Sr2VSbO6 (Pm): finding the strain along [100] under uniaxial stress that gives a chosen uniaxial stress

Goal: find the strain along [100] under uniaxial stress at which Sr2VSbO6 (Pm) has a uniaxial stress of 1.022 GPa (±0.200 GPa). All runs used SevenNet-l3i5 in SevenNet. Runs are only available at -2, -1, +1 and +2 %.

First run at +2 %, result 1.932 GPa. More stretching needs more tensile stress. With the current value too high, that points to +1 %, and the run there gives 0.967 GPa. That is within the tolerance, so the search stops here. Between the runs, exactly 1.022 GPa corresponds to about +1.06 % by interpolation.